Which of 12 crystals that contain cadmium has a longitudinal speed of sound of 4.0 km/s, within 0.1 km/s? Each candidate is calculated in turn. The calculations use PET-OMAD-S in UPET.

Earlier calculations supply the mean nearest-neighbour distance. The table gives it for every candidate.

```
candidate          mean nearest-neighbour distance (Å)
ZnCd4HgTe6 (Pm)                                  2.753
Cd2As3P (C2)                                     2.434
Li2Cd4AuPt (R3m)                                 2.745
MgCdHgS3 (P3m1)                                  2.488
TiCd2SnO6 (R3)                                   2.022
Zn5CdTe3S3 (P3m1)                                2.440
Be4CdS5 (R3m)                                    2.124
MgCdHgTe3 (P3m1)                                 2.802
MgZnCdTe3 (P3m1)                                 2.711
Mg3CdTe4 (P-43m)                                 2.789
CdPbSe2 (P4/mmm)                                 2.942
BeCd2TeSe2 (P3m1)                                2.457
```

The candidates are crystals that contain cadmium. For such crystals that contain cadmium, earlier results link a larger mean nearest-neighbour distance with a lower longitudinal speed of sound in most cases. The choice relies on this link.

The opening candidate is MgCdHgTe3, with a result of 2.9 km/s. That is too low. The next candidate has a smaller mean nearest-neighbour distance. It is MgCdHgS3, with a mean nearest-neighbour distance of 2.488 Å. It gives 4.0 km/s. It matches the target of 4.0 km/s. The search stops after two runs.